Which of 8 crystals that contain zinc has an electron mean free path at 300 K of 9 nm, within 1 nm? To find out, I calculated the electron mean free path at 300 K with r2SCAN in the unnamed code for one candidate after another.

Earlier calculations give the Drude plasma energy for all candidates. I list them below.

| candidate | structure | Drude plasma energy (eV) |
|---|---|---|
| ZnCu | CsCl type | 9.9 |
| Y3Zn2Au | P4/mmm | 3.8 |
| Mg2Zn | antifluorite | 7.5 |
| MgZnSn | half-Heusler | 4.4 |
| Y3Mg2Zn | P-3m1 | 3.6 |
| ZnPt3 | Cu3Au type | 6.6 |
| Zn2InN | R-3m | 4.9 |
| ZnIn2 | fluorite | 8.6 |

Earlier results show that, among crystals that contain zinc, a higher Drude plasma energy mostly goes with a longer electron mean free path at 300 K. This guided which candidate I tried next.

1. The search began with Mg2Zn, which gave an electron mean free path at 300 K of 18 nm.
2. That is too high, so I moved to a crystal with a lower Drude plasma energy: MgZnSn, at 4.4 eV. It gave 18 nm.
3. The value lies above the target, so I went on to Y3Mg2Zn, whose Drude plasma energy is lower (3.6 eV). It gave 3 nm.
4. From a linear estimate through the last two results, the target lies near a Drude plasma energy of 3.9 eV. The closest remaining candidate is Y3Zn2Au, at 3.8 eV. It gave 4 nm.

The search ended with no crystal found. From the rule I followed and the values collected so far, I expected the Drude plasma energy of the wanted crystal to fall between 3.8 eV and 4.4 eV. No candidate left untried has a Drude plasma energy in that interval. Of the crystals I did compute, Y3Zn2Au came closest, with 4 nm.